We want to find the thickness of a film with (001) faces at which the density of states near the Fermi level of Ga2Co (P4/mmm) comes to 0.773 states/eV per atom, to within 0.010 states/eV per atom, and use vdW-DF-cx calculations in SIESTA for this purpose. Before these calculations, the structures were relaxed with a different method, PBE. The calculations can only be run at the following settings: 5.7, 11.4, 17.1 and 22.8 Å.

We start at 11.4 Å and obtain 0.692 states/eV per atom. The result is too low, but from one point we cannot yet see the direction. A second run at 17.1 Å gives 0.570 states/eV per atom. Since the last step took us the wrong way, we go to the other side, to 5.7 Å, and obtain 0.775 states/eV per atom. The search ends here after three runs. At 5.7 Å the value is 0.775 states/eV per atom, which meets the target.